## Exercise: choosing from crystals of space group F-43m by minimum optical phonon frequency

We searched among 11 crystals of space group F-43m for one with a minimum optical phonon frequency of 137.0 cm⁻¹, within 3.0 cm⁻¹, calculating the minimum optical phonon frequency of one candidate at a time with PBEsol in the unnamed plane-wave code.

The table below lists the volume per atom of each candidate, taken from earlier calculations.

| candidate | volume per atom (Å³) |
|---|---|
| Fe2CoSn | 12.8 |
| MnCoIrGe | 12.7 |
| InNiCu2 | 13.2 |
| CoCuAgMo | 13.2 |
| ZrSiO4 | 23.3 |
| AlNiCu2 | 11.6 |
| Fe2CoGe | 11.2 |
| TiNi4GeO8 | 10.0 |
| HfTiAl4 | 16.3 |
| Fe2PtSn | 14.6 |
| Fe2CoSi | 10.6 |

Among crystals of space group F-43m, earlier results showed that the minimum optical phonon frequency was mostly lower where the volume per atom was larger. The search followed this trend.

The search started with Fe2PtSn. Its minimum optical phonon frequency was 150.5 cm⁻¹. Being too high, the result led to the choice of HfTiAl4, a crystal with a larger volume per atom of 16.3 Å³, which yielded 136.7 cm⁻¹. With the value inside the tolerance around the target of 137.0 cm⁻¹, this crystal was the answer, found after two runs.